### Tuning the minimum direct gap of Zn2Cd4Te3Se3 (Cm) through the strain along [010] under uniaxial stress

The aim of this part of the work was to locate the strain along [010] under uniaxial stress for which the minimum direct gap of Zn2Cd4Te3Se3 (Cm) equals 0.40 eV within a tolerance of 0.01 eV. The calculations were carried out with PBE in CP2K 2026.2. Since runs are possible only at -3.6, -2.4, -1.2 and 0 %, the answer is restricted to these values.

At 0 %, the initial run gives 0.45 eV.

With the first run at the edge of the range giving too high a value, the search could continue in one direction only, and the run at −1.2 % then gave 0.40 eV. This value lies within the tolerance, so the search was complete after two runs.